**Finding the biaxial strain in the (010) plane that gives Zn2Al3GaO8 (Cm) a prescribed band gap**

The question to be answered is at which biaxial strain in the (010) plane the band gap of Zn2Al3GaO8 (Cm) reaches 2.549 eV, within 0.010 eV. It is answered by calculations with LDA in Quantum ESPRESSO 7.5. The settings at which a calculation may be performed are restricted to -4.5, -3, -1.5 and 0 %.

At 0 %, the calculation yields 2.474 eV. A result that is too low was obtained at the extreme setting used first. Hence only the settings on the remaining side need be considered. With -3 %, the value 2.618 eV is found. A straight line through the last two runs reaches the target at about -1.6 %. The nearest available setting is -1.5 %, which gives 2.543 eV. This value is accepted, as it lies within the tolerance of the target.